# Searching among films with (110) faces for a given ionisation energy

This search looked for a crystal among 15 films with (110) faces with an ionisation energy of 5.423 eV, within 0.070 eV. The ionisation energy was computed one candidate at a time, with PW91 in PySCF 2.15.1. For the geometry, structures that had previously been relaxed with PBEsol were used. Earlier calculations had given the band gap for each candidate, as shown in the following table.

```
candidate	crystal structure	film	band gap (eV)
Cd2SeS(110)	–	9 Å, S at the surface	1.5
SnS(110)	rock salt	12.2 Å	0.6
AlAgS2(110)	I-42d	8.0 Å	2.1
ZnSnAs2(110)	I-42d	4.1 Å	0.9
BN(110)	zinc blende	7.7 Å	2.5
Cd2TeSe(110)	–	9 Å, Te at the surface	1.4
HgS(110)	zinc blende	8.3 Å	0.8
InTe(110)	C2/m	8.3 Å	0.4
CdS(110)	zinc blende	6.2 Å	1.9
HgTe(110)	zinc blende	11.5 Å	0.4
AlP(110)	zinc blende	9.7 Å	1.0
BaS(110)	–	11 Å, Ba at the surface	1.6
SnSe2(110)	I-42d	8.2 Å	1.1
CdSe(110)	–	9 Å, Se at the surface	1.5
Ba3Pb2S5(110)	–	11 Å, Pb at the surface	0.6
```

For films with (110) faces, earlier results had shown that a larger band gap mostly went with a higher ionisation energy. The next candidate was chosen with this in mind.

The first calculation was for SnS(110), and the result was 4.397 eV. To bring the value up, a candidate with a larger band gap was needed. The choice was Cd2SeS(110), at 1.5 eV, and its result was 5.819 eV. A straight line through the last two results put the target at a band gap of about 1.2 eV. Of the remaining candidates, SnSe2(110) came closest, with 1.1 eV, and it gave 5.854 eV. With SnSe2(110), the value moved away from the target instead of toward it. This showed that the band gap alone did not decide the result, and the search was continued. Because the result was too high, the search turned to a smaller band gap. HgS(110), with a band gap of 0.8 eV, gave 5.465 eV. This crystal was therefore the one sought, found after four runs.